Adjusting the thickness of a film with (110) faces to set the band gap of GaAs (zinc blende)

The question was at which thickness of a film with (110) faces the band gap of GaAs (zinc blende) would reach 0.7 eV, within 0.1 eV. Calculations with PBE in VASP 6.6.1 were used to answer it. Only the settings 4.1, 8.2, 12.2 and 16.3 Å were open to calculation.

The first run, at 8.2 Å, gave 1.1 eV.

The value was too high. Since one run alone did not indicate the direction, a second one followed at 4.1 Å, giving 1.5 eV.

The previous step had been in the wrong direction. A run on the opposite side, at 12.2 Å, gave 0.9 eV.

Moving further in the same direction, to 16.3 Å, gave 0.7 eV, since the last step had not gone far enough.

It fell within the tolerance, so the search stopped at this point.

The following table gathers all the runs in the order in which they were made.

| thickness (Å) | band gap (eV) |
|---|---|
| 8.2 | 1.1 |
| 4.1 | 1.5 |
| 12.2 | 0.9 |
| 16.3 | 0.7 |